**Crystals of two elements: screening by bulk modulus**

The question here is which of the 11 crystals of two elements comes to a bulk modulus of 38.5 GPa, to within 4.0 GPa. Calculations are done one candidate at a time, with r2SCAN+D4 in VASP.

Previous calculations supply the mean nearest-neighbour distance of each candidate, shown in the table that follows.

\begin{tabular}{lrr}
\hline
candidate & structure & mean nearest-neighbour distance (Å) \\
\hline
MgSe & zinc blende & 2.56 \\
GaSb & zinc blende & 2.64 \\
BeSe & zinc blende & 2.23 \\
BN & zinc blende & 1.56 \\
AlP & zinc blende & 2.36 \\
MgCl2 & CdI2 type & 2.49 \\
Cu2O & Pn-3m & 1.84 \\
ZnSe & zinc blende & 2.44 \\
Al2Au & antifluorite & 2.59 \\
GaS & R-3m & 2.33 \\
CaTl & CsCl type & 3.33 \\
\hline
\end{tabular}

Earlier results for crystals of two elements show that those with a larger mean nearest-neighbour distance mostly have a lower bulk modulus, and this guided the choice of candidates. BeSe is calculated first and gives 81.7 GPa. Too high. Moving to a larger mean nearest-neighbour distance, the search takes ZnSe, at 2.44 Å, which returns 67.0 GPa. Taking the last two results as points on a straight line places the target at a mean nearest-neighbour distance near 2.85 Å. With 2.64 Å, GaSb is the nearest remaining candidate. It gives 54.1 GPa. With the result too high, the next choice is CaTl, which has a larger mean nearest-neighbour distance (3.33 Å). The calculation gives 37.5 GPa. This crystal meets the target within the tolerance, and the search finished after four runs.